At which pressure does the minimum optical phonon frequency of TaAlRu2 (Heusler) reach 168.49 cm⁻¹, within 1.00 cm⁻¹? Calculations with PBE in VASP answer this. The available settings are 0, 5, 10 and 15 GPa, and no others can be run.

The search starts at 15 GPa. The result is 191.89 cm⁻¹. The result of the first run, taken at an end of the available settings, is too high. This leaves the settings on one side only. With 5 GPa, the calculation gives 177.12 cm⁻¹. Drawing a straight line through the last two results puts the target near -0.8 GPa. The next run is at 0 GPa, the nearest setting available, and gives 168.88 cm⁻¹. This is within the tolerance, and the search ends after three runs.